This section records a search for the biaxial strain in its plane at which the electron affinity of Sb2Te3 (single layer) equals 4.572 eV to within 0.050 eV. All runs used PBE in GPAW. Only the settings -3, -1.5, 0, +1.5 and +3 % are open to calculation here.

A first calculation at 0 % gives 4.335 eV. Since the result is too low and one run cannot show the direction, I ran a second calculation at −3 %. The result is 3.838 eV. A straight line through the last two runs reaches the target at about +1.4 %. The nearest setting available is +1.5 %, which gives 4.561 eV. The result meets the target of 4.572 eV within the tolerance, so the search ends after three runs.